Here it is shown how one of 14 films with (110) faces can be found with an electron affinity within 0.100 eV of 2.214 eV. Each calculation is made with PBE in GPAW and covers a single candidate. The band gap of each candidate is known from earlier calculations and is listed in the following table.

```
candidate,crystal structure,film,band gap (eV)
SnS2(110),Fd-3m,7.9 Å,0.91
InN(110),zinc blende,14.3 Å,0.30
InAgS2(110),I-42d,8.4 Å,1.18
SrTe(110),rock salt,7.1 Å,0.99
SnS(110),Pnma,9.5 Å,0.94
LiI(110),rock salt,6.4 Å,3.21
Cs2GeF6(110),Fm-3m,9.7 Å,5.81
LiH(110),rock salt,8.5 Å,3.21
CdS(110),zinc blende,12.6 Å,1.48
NaI(110),rock salt,11.3 Å,3.13
Na2S(110),antifluorite,13.9 Å,2.24
AlBAs2(110),C2/m,3.5 Å,0.28
GaCuTe2(110),I-42d,4.3 Å,1.21
LiGaTe2(110),I-42d,4.5 Å,2.13
```

In earlier results for films with (110) faces, crystals with a larger band gap mostly showed a smaller electron affinity. Candidates are therefore picked with this trend in mind. The first candidate is Na2S(110), for which an electron affinity of 2.332 eV is obtained. The value is too high. The next candidate is therefore NaI(110), whose band gap of 3.13 eV is larger, and 2.469 eV is found for it. With NaI(110), the search has moved away from the target, contrary to the rule of thumb. Band gap is thus only a rough guide, and further candidates are tried. A larger band gap should bring the value down, so LiI(110) is chosen, with 3.21 eV. Its result is 2.328 eV. This result is too high, so a crystal with a larger band gap is chosen next: Cs2GeF6(110), whose band gap is 5.81 eV. It gives 2.226 eV. This result lies within the tolerance, and the search among the crystals is stopped here after four runs.